To find out which biaxial strain in the (0001) plane gives ZrBr (R-3m) a density of 5.765 g/cm³, within 0.010 g/cm³, we carry out a series of vdW-DF-cx calculations in SIESTA. Calculations are available only at the following settings: 0, +0.8, +1.6 and +2.4 %.

We begin at 0 % and obtain 5.842 g/cm³. With the result too high, we can rely on a simple physical fact: stretching a crystal usually lowers its density. The setting that this suggests next is +0.8 %, and it gives 5.771 g/cm³. Since this agrees with 5.765 g/cm³ within the tolerance, the search is complete after two runs.